We have 14 crystals of three elements and want one whose longitudinal speed of sound is 3.06 km/s, plus or minus 0.20 km/s. One candidate at a time, we calculate it with PET-OMAD-S in UPET.

The table gives the mean atomic mass for each candidate, which we have already.

| candidate | structure | mean atomic mass (u) |
|---|---|---|
| Y2AgAu | Heusler | 121 |
| TiGa3N4 | Pm-3m | 39 |
| MgCdTe2 | P3m1 | 98 |
| Al3RhRu2 | P-3m1 | 64 |
| Sc2AlN3 | Cmc2_1 | 26 |
| SrPb3S4 | Pm-3m | 105 |
| Cd3Pt3Sn2 | Pm | 145 |
| WMoO6 | P4/nmm | 47 |
| Pb2SeS | C2/m | 131 |
| Zr2TaB6 | R-3m | 48 |
| MgGeO2 | R-3m | 32 |
| Ti3Mo3Si5 | Cm | 52 |
| Ga2InSb3 | Imm2 | 103 |
| Zn2TeS | R3m | 73 |

Among crystals of three elements, a higher mean atomic mass has mostly gone with a lower longitudinal speed of sound in earlier results, so we can use the mean atomic mass as a guide. Let's begin with Y2AgAu. Its longitudinal speed of sound is 3.69 km/s. The value is above the target, so we move to Pb2SeS, with its higher mean atomic mass of 131 u. It gives 3.18 km/s. That meets the target of 3.06 km/s within the tolerance, so this crystal is the answer. The search took two runs.